This section identifies which of 10 crystals of space group P4/mmm that contain oxygen reaches a density of 11.199 g/cm³ to within 0.200 g/cm³. Each candidate is calculated in turn with LDA in GPAW 26.7.0. For each candidate, the mean atomic mass is available in advance, as listed below.

| candidate | mean atomic mass (u) |
|---|---|
| SrWSeO2 | 76.5 |
| Ca2ZrTiO6 | 31.5 |
| NbSnPb2O6 | 72.2 |
| TaPbNO2 | 86.8 |
| CdCuO2 | 52.0 |
| BaNbSO2 | 58.9 |
| La2YScO6 | 50.8 |
| Ba2TiTaO6 | 59.9 |
| Ba2ScTaO6 | 59.7 |
| TaAlPb2O6 | 71.8 |

For crystals of space group P4/mmm that contain oxygen, earlier results indicate that the density is mostly higher where the mean atomic mass is higher. This trend guides the search.

We start with Ba2ScTaO6, which gives 7.373 g/cm³. This is below the target, so a crystal with a higher mean atomic mass is next: TaPbNO2, with 86.8 u. It gives 11.202 g/cm³. This crystal meets the target, and no further candidates are examined.